Finding a crystal with a given minimum direct gap among crystals that contain lead

We have 10 crystals that contain lead. We look for one with a minimum direct gap of 1.30 eV, within 0.06 eV. Each candidate is calculated separately with MS2, using VASP. The crystal structures were relaxed beforehand with PBEsol.

The mean atomic mass is known in advance for each crystal. Here are the values.

```json
[
  {"candidate": "SnPbF4 (R-3m)", "mean atomic mass (u)": 67},
  {"candidate": "CsPbI2Br (P4/mmm)", "mean atomic mass (u)": 135},
  {"candidate": "CdPb4S5 (P-6m2)", "mean atomic mass (u)": 110},
  {"candidate": "SrHfTiPbO6 (Pmmm)", "mean atomic mass (u)": 62},
  {"candidate": "BaCu4PbO4 (I-4m2)", "mean atomic mass (u)": 66},
  {"candidate": "ZrSnPb2O6 (P4/mmm)", "mean atomic mass (u)": 72},
  {"candidate": "BaSn2PbO6 (I4mm)", "mean atomic mass (u)": 68},
  {"candidate": "GePbSeS (Pmn2_1)", "mean atomic mass (u)": 98},
  {"candidate": "HfSnPb2O6 (P4/mmm)", "mean atomic mass (u)": 81},
  {"candidate": "HfSnPb2O6 (Pmm2)", "mean atomic mass (u)": 81}
]
```

To choose, we look at earlier results for crystals that contain lead. There, a smaller minimum direct gap mostly goes with a higher mean atomic mass. The first candidate is HfSnPb2O6 (P4/mmm). Its minimum direct gap comes out as 2.56 eV. The value exceeds the target. Next is CdPb4S5, with a higher mean atomic mass, namely 110 u. The calculation gives 1.38 eV. The result lies above the target. So we turn to CsPbI2Br, which has a higher mean atomic mass of 135 u. Its value is 1.32 eV. This crystal meets the target of 1.30 eV. We stop after three runs.